The search here runs through 12 crystals that contain scandium, looking for an elastic constant C12 of 135.7 GPa within 4.0 GPa. Each candidate is calculated in turn with MACE-MPA-0+D3(BJ), using MACE 0.3.16.

For every candidate, the volume per atom is known from previous calculations:

| candidate | structure | volume per atom (Å³) |
|---|---|---|
| YSc4N5 | R-3m | 11.864 |
| ScInN2 | P3m1 | 14.826 |
| ScAlO3 | P6_3/mmc | 10.396 |
| ScGaO3 | R3c | 10.735 |
| YSc2In2N5 | R-3m | 12.383 |
| ScAlSe3 | P3m1 | 24.078 |
| ScInO3 | R3c | 12.395 |
| ScGaCu2O4 | P-3m1 | 12.093 |
| LiScO2 | P4_12_12 | 12.779 |
| LaYScAlO6 | R3 | 11.762 |
| ScAl3O6 | R3 | 9.256 |
| LuScO3 | R32 | 12.538 |

For crystals that contain scandium, earlier calculations suggest that the elastic constant C12 is mostly lower when the volume per atom is larger. The choice of candidates follows that trend. A calculation for YSc4N5 opens the search and yields 83.4 GPa. Since the value is below the target, ScAl3O6 follows, its volume per atom of 9.256 Å³ being smaller. It returns 165.6 GPa. By a linear estimate from the last two results, the target lies near a volume per atom of 10.205 Å³. The closest remaining candidate is ScAlO3, at 10.396 Å³, which yields 148.8 GPa. A straight line through the last two results puts the target at a volume per atom of about 11.285 Å³. Of the candidates left, LaYScAlO6 comes nearest (11.762 Å³), and it gives 133.2 GPa. That matches the target of 135.7 GPa, so this crystal is the one sought.